The task is to find which of 12 crystals that contain tin has a band gap of 2.244 eV, within 0.100 eV. The band gap is calculated one candidate at a time with r2SCAN in VASP 6.6.1. The structures were not relaxed with the same method. That step had been done with PBEsol beforehand.

The table below gives the mean atomic mass of each candidate, which was known in advance.

```
candidate,mean atomic mass (u)
CeAlSn (I4_1md),95
BaSn2PbSe6 (P4/mmm),106
TiSnPb2S6 (Amm2),77
CdSn3Te3Se (Pmmm),116
LiSnBO4 (I-4),29
Li2Sn2O5 (Ccc2),37
CsRbSnF6 (P3m1),50
CoNiSn2 (P-3m1),89
SnS2 (I-42d),61
SnSiO4 (P-42_1m),35
HfSn3S8 (R-3m),66
Zr2HfSnS8 (I-4),61
```

The choice is guided by earlier results for crystals that contain tin: in those, a higher mean atomic mass mostly came with a smaller band gap.

Starting with CoNiSn2, the calculated band gap is 0.000 eV. This is less than the target, which points toward a lower mean atomic mass. CsRbSnF6, with 50 u, gives 6.499 eV. From a linear estimate based on the last two results, a mean atomic mass of about 76 u is needed. Among the remaining crystals TiSnPb2S6, at 77 u, is nearest to that. It gives 1.323 eV. A linear estimate from the last two runs gives a mean atomic mass of roughly 72 u. The nearest crystal still available is HfSn3S8 (66 u), with a result of 1.015 eV. The rule of thumb did not hold for HfSn3S8, whose value moved away from the target. The mean atomic mass is only part of the picture, and the search goes on. Since the value falls short, the next candidate is SnS2, whose mean atomic mass of 61 u is lower. The result is 2.258 eV. That does it: SnS2 gives 2.258 eV, within range of 2.244 eV, after five runs in total.